# A search among crystals that contain tin for a given effective electron mass

We search 9 crystals that contain tin for an effective electron mass of 0.33 mₑ. The tolerance is 0.02 mₑ. Candidates are calculated one after the other with PBEsol in VASP 6.6.1. The minimum direct gap of the candidates, from earlier calculations, is listed below.

<table>
<tr><th>candidate</th><th>structure</th><th>minimum direct gap (eV)</th></tr>
<tr><td>Hf3SnO8</td><td>I-42m</td><td>3.76</td></tr>
<tr><td>Cs2SnBr6</td><td>Fm-3m</td><td>1.27</td></tr>
<tr><td>SnSiO4</td><td>Pnc2</td><td>2.46</td></tr>
<tr><td>LiInSnO4</td><td>Pmc2_1</td><td>0.34</td></tr>
<tr><td>Na2MoSnO6</td><td>R-3</td><td>2.51</td></tr>
<tr><td>Hf2GeSnO8</td><td>Immm</td><td>1.98</td></tr>
<tr><td>Mg4HfSnO8</td><td>C2/m</td><td>3.06</td></tr>
<tr><td>CdSnH2O4</td><td>Pm</td><td>1.06</td></tr>
<tr><td>ZrSnPb2O6</td><td>Pm</td><td>2.58</td></tr>
</table>

Among crystals that contain tin, those with a larger minimum direct gap mostly have a larger effective electron mass, according to earlier results. The search uses this trend.

The search begins with Mg4HfSnO8, which gives 0.36 mₑ. Too high, so a crystal with a smaller minimum direct gap is tried: ZrSnPb2O6, at 2.58 eV, which gives 0.45 mₑ. ZrSnPb2O6 breaks the rule of thumb. Its result lies further from the target. Other factors besides minimum direct gap matter. The search continues. Since the value is too high, we try Hf2GeSnO8. Its minimum direct gap of 1.98 eV is smaller. The result is 0.34 mₑ. This is the crystal sought. In total, three runs were made.